Calculations with PBEsol, run in GPAW, can tell us at which biaxial strain in the (001) plane the band gap of Ba2TiSnO6 (P4/mmm) comes to 2.834 eV, within a tolerance of 0.020 eV. The calculations can only be carried out at a fixed set of settings, namely -2.25, -1.5, -0.75 and 0 %.

The first run, at -0.75 %, gives 2.617 eV. Since the result lies below the target and one run says nothing about the trend, a second run follows at -1.5 %. The result is 2.731 eV. If the result changed in a straight line, the target would lie at about -2.18 %. The run at -2.25 %, the nearest available setting, gives 2.845 eV. That result lies within the tolerance, and the search ends here, after three runs.